The strain along [001] under uniaxial stress at which the density of LaCo2B2 (I4/mmm) reaches 7.11 g/cm³, within 0.01 g/cm³, is sought by calculations with PET-MAD-S 1.6 in UPET. No settings other than -1.5, 0, +1.5 and +3 % were considered in the runs.

Starting at 0 %, a value of 7.05 g/cm³ is obtained. It is known that stretching a crystal usually lowers its density. As the current value is too low, −1.5 % is run next and gives 7.12 g/cm³. The target is thus met within the tolerance after two runs.